We run UPET with PET-OMat-S at several values of the share of N replaced by P until the mean nearest-neighbour distance of AlN (zinc blende) lies within 0.020 Å of 1.918 Å. The setup permits runs at 0, 25, 50, 75 and 100 %. No intermediate or further settings enter the calculation.

The first run, at 100 %, gives 2.385 Å. An extreme setting opens the search, and its result exceeds the target. The remaining candidates therefore all lie on one side. The protocol now runs 75 % and records 2.138 Å. A straight line through the last two runs reaches the target at about 53 %. The nearest available setting is 50 %, and it gives 2.073 Å.

We keep the direction and extend it to 25 %. The result is 2.005 Å. Not far enough yet. The next run goes on to 0 % and returns 1.906 Å. With this result inside the tolerance around the target of 1.918 Å, the search concludes after five runs.